Target: a mean nearest-neighbour distance of 2.7305 Å (tolerance 0.0030 Å) for TaW3Mo2 (Cm), adjusted through the strain along [010] under uniaxial stress. Method: r2SCAN, GPAW 26.7.0. Within this data set, the setting takes the values -3, -2, -1 and 0 % only.

At -2 %, the first calculation yields 2.7216 Å.

The result is too low. The side of the next step is fixed by the fact that stretching a crystal usually moves its atoms apart, and the run at 0 % gave 2.7436 Å.

From a straight line through the previous two runs, the target is expected at about -1.2 %. The next run was therefore made at -1 % and gives 2.7376 Å.

Neither -2 % nor -1 %, which are neighbouring settings, gives a result within the tolerance of the target, although the target of 2.7305 Å lies between their results. The closer of the two is -1 %, at 2.7376 Å. The target would be reached at about -1.4 % on a straight line between them.